For ZrTiSi2Ge2 (F222), we seek the biaxial strain in the (001) plane at which the density comes to 5.91 g/cm³ within 0.01 g/cm³, using PBE calculations in GPAW 26.7.0. Calculations are available only at -1.5, -0.75, 0, +0.75 and +1.5 %, so the answer must be chosen from these settings.

Starting at 0 % gives 5.76 g/cm³. It is known that stretching a crystal usually lowers its density. The present value is too low, so the search moves to -0.75 % and obtains 5.83 g/cm³.

A linear estimate from the last two results puts the target at about -1.61 %, so the run is made at -1.5 %, the closest setting available, and gives 5.91 g/cm³. This meets the target of 5.91 g/cm³ within the tolerance, and no further runs are needed.